Selection by density within a set of crystals of space group Pm-3n

We sought to identify which of 12 crystals of space group Pm-3n has a density of 9.9 g/cm³, to within 0.3 g/cm³, by calculating the density of one candidate at a time with PET-OMAD-S in UPET. For each candidate the mean atomic mass is already available, and the values are listed below.

```
candidate  mean atomic mass (u)
V3Ga                         56
Cr3Si                        46
Nb3Sn                        99
Ga3Pt                       101
GaMo3                        89
Mo3Si                        79
V3Co                         53
V3Sn                         68
MgO                          20
Ti3Pt                        85
GaRe3                       157
Ta3Sn                       165
```

Earlier data for crystals of space group Pm-3n suggest that the mean atomic mass and the density vary together: where the mean atomic mass is higher, the density is mostly higher as well. The choice of candidates followed this pattern.

The initial candidate was V3Sn, whose density came out at 7.7 g/cm³. With the result below the target, the search moved to GaMo3, whose mean atomic mass is higher at 89 u, and obtained 10.0 g/cm³. This crystal thus satisfies the target of 9.9 g/cm³ and concludes the search.